# Screening crystals that contain zinc for a chosen value of the elastic constant C33

The question here is which of 16 crystals that contain zinc has an elastic constant C33 of 219.7 GPa, within 9.0 GPa. The elastic constant C33 is calculated for one candidate at a time with MACE-MPA-0+D3(BJ) in MACE. Earlier calculations give the formation energy of each candidate, as listed below.

```
candidate,structure,formation energy (eV/atom)
ZnS,wurtzite,-0.87
Zn5TeC2,P-62m,0.45
Zn4Si3GeAs8,P-4,-0.15
MgZnSe2,P3m1,-0.96
Zn2SiSnO6,R3,-2.01
ScZnAlO4,R3m,-2.67
HgZnTe2,P6_3mc,-0.22
ZnCS3,R-3c,-0.10
Zn3CdO4,R-3m,-1.39
ZnSnSe2,R3m,-0.42
ZnHgTeSe,R3m,-0.27
MgZnCd2O4,P3m1,-1.63
Cs2Zn3N2O,P6/mmm,-0.02
Zn3Hg3Te5S,P3m1,-0.23
Mg2ZnCdO4,R3m,-2.13
Mg2Zn4Se5S,P3m1,-0.88
```

As earlier results for crystals that contain zinc show, those with a higher formation energy tend to have a lower elastic constant C33, which serves as a guide in choosing candidates.

First, ZnSnSe2 is calculated, giving an elastic constant C33 of 42.9 GPa.

Since the value is too low, a crystal with a lower formation energy is chosen next. This is Zn2SiSnO6, with -2.01 eV/atom, and it gives 216.9 GPa.

With this result inside the tolerance, the search among crystals ends after two runs.